We look for the thickness of a film with (001) faces that brings the mean nearest-neighbour distance of CaAg (Cmcm) to 2.9763 Å, to within 0.0040 Å, calculating with r2SCAN in VASP 6.6.1. Only the settings 4.6, 9.1, 13.7 and 18.3 Å were available for the calculations.

The first run, at 4.6 Å, gives 2.9154 Å.

Our first run used the outermost setting there is, and the value it gave is too low. That leaves just one side to explore, so we move on to 9.1 Å, which yields 2.9598 Å.

Still short of the target after a step in the right direction, we move on to 13.7 Å and get 2.9767 Å.

Since the result now agrees with the target within the tolerance, no further runs are needed.